### Matching a chosen bulk modulus within crystals that contain hafnium

Runs with MACE-MPA-0 in MACE are made on 10 crystals that contain hafnium, one candidate at a time, to find one with a bulk modulus of 265.45 GPa to within 7.00 GPa.

Earlier calculations give the following values of volume per atom for the candidates.

| candidate | structure | volume per atom (Å³) |
|---|---|---|
| HfNbC2 | Fd-3m | 11.91 |
| ZrHfSiSnO8 | I-4m2 | 12.45 |
| Hf2TiC2N | P3m1 | 11.58 |
| Hf2SeS3 | Imm2 | 24.10 |
| BaHfAg2O4 | C2/m | 18.55 |
| HfCoPdSi2 | I-4m2 | 14.54 |
| Hf2NbSiC4 | P3m1 | 14.36 |
| ZrHf5O2 | C2 | 17.31 |
| HfCdCu2O4 | C2/m | 14.78 |
| HfTiC2 | P4/mmm | 11.57 |

Earlier results for crystals that contain hafnium show that those with a larger volume per atom mostly have a lower bulk modulus, which guides the choice here.

1. The first candidate is BaHfAg2O4, and its bulk modulus comes out as 82.02 GPa.
2. Too low. Moving to a smaller volume per atom, we try Hf2TiC2N (11.58 Å³), which gives 265.78 GPa.

This crystal meets the target of 265.45 GPa, so no further candidates need checking.